The question is which of 10 crystals that contain nitrogen has a band gap of 2.145 eV, to within 0.100 eV. To answer it, we calculate the band gap candidate by candidate, using r2SCAN in VASP 6.6.1. Before these calculations, the crystal structures had been relaxed with a different method, PBEsol. The mean atomic mass is already known for every candidate. Here it is:

| candidate | mean atomic mass (u) |
|---|---|
| Si5GeN8 (F-43m) | 23.2 |
| Hf3Ti2WN6 (Pm) | 74.9 |
| YAlIn2N4 (I4/mmm) | 50.2 |
| Fe4N (P-43m) | 47.5 |
| Ga2In3N5 (Cm) | 55.4 |
| AlIn2PN2 (Pm) | 52.6 |
| Sc2GaInN4 (R-3m) | 41.3 |
| GaIn5As5N (Cm) | 86.0 |
| Ti3Nb2WN6 (Cmmm) | 49.8 |
| Y3Ge6N11 (P4bm) | 42.8 |

Earlier results for crystals that contain nitrogen show that those with a higher mean atomic mass mostly have a smaller band gap. We use this to guide our choice.

The first candidate is AlIn2PN2, which gives 0.000 eV. To bring the value up, we go to a crystal with a lower mean atomic mass: Si5GeN8, at 23.2 u. This gives 4.094 eV. If we draw a straight line through the last two results, the target falls at a mean atomic mass of about 37.2 u. The closest remaining candidate is Sc2GaInN4 (41.3 u), which gives 2.133 eV. We have found our crystal, so the search is finished.